Which of 15 crystals of three elements has a mean nearest-neighbour distance of 2.71 Å within 0.03 Å? Candidates are calculated one at a time with r2SCAN+rVV10 in the unnamed code. Each candidate's mean atomic mass is available in advance, as listed:

\begin{tabular}{lr}
\hline
candidate & mean atomic mass (u) \\
\hline
CaZnO2 (P-4m2) & 34.36 \\
GaPd5P (P4/mmm) & 90.40 \\
ZnPbSe2 (P3m1) & 107.63 \\
PtMoTe4 (P-6m2) & 133.57 \\
AlGa3O6 (R3) & 33.21 \\
ZnWO4 (I4\_1/a) & 52.20 \\
Ga2NCl (P-6m2) & 47.23 \\
LaSnO (P4/nmm) & 91.21 \\
Al4As3P (Amm2) & 45.46 \\
W3Te5O (Cm) & 133.95 \\
MgSnO2 (P2\_1/m) & 43.75 \\
HfPbO4 (I4\_1md) & 74.95 \\
LaNiBi (half-Heusler) & 135.53 \\
HfCuN2 (P3m1) & 67.51 \\
Si5Ge7Sn2 (Imm2) & 63.30 \\
\hline
\end{tabular}

For crystals of three elements, earlier results show that those with a higher mean atomic mass mostly have a larger mean nearest-neighbour distance. The next candidate is chosen on this basis.

First run: LaNiBi, giving 2.89 Å.

The result is above the target, so the next candidate has a lower mean atomic mass: ZnPbSe2, at 107.63 u. It gives 2.56 Å.

To raise the value, a crystal with a higher mean atomic mass is taken: PtMoTe4, at 133.57 u. Its result is 2.72 Å.

This crystal meets the target of 2.71 Å within tolerance. The search ends after three runs.